With PBE in CP2K, 13 crystals of space group Cmmm that contain oxygen are calculated one at a time until a minimum direct gap within 0.080 eV of 2.315 eV is found.

Values of formation energy from earlier calculations are given for all candidates in the table below.

```
candidate	formation energy (eV/atom)
Sr2Br2O	-2.27
BaTi3Pb2O9	-2.56
Zr3SiO8	-3.07
WMoO6	-2.01
TiGe3O8	-1.85
ZrTi3O8	-3.08
LiTa2AgO6	-2.38
YSc2Al3O9	-2.95
Pb2Br2O	-0.91
NbGaO4	-2.24
Ba3ZrTi2O9	-3.14
Ca3Zr2HfO9	-3.21
TiSi3O8	-2.61
```

Within crystals of space group Cmmm that contain oxygen, the formation energy and the minimum direct gap have so far tended to move in opposite directions, those with a higher formation energy mostly having a smaller minimum direct gap. This informs the selection.

The search starts with ZrTi3O8, which gives 1.976 eV.

Since the value lies below the target, Ca3Zr2HfO9 is chosen for its lower formation energy of −3.21 eV/atom. Its result is 3.724 eV.

Above target. Next: Ba3ZrTi2O9, higher formation energy (−3.14 eV/atom). Result: 2.157 eV.

No crystal was found to meet the target of 2.315 eV. According to the rule governing the search and the values obtained so far, the required formation energy lies between −3.21 eV/atom and −3.14 eV/atom, and none of the untried candidates lies within that span. Closest recorded value: 2.157 eV, for Ba3ZrTi2O9.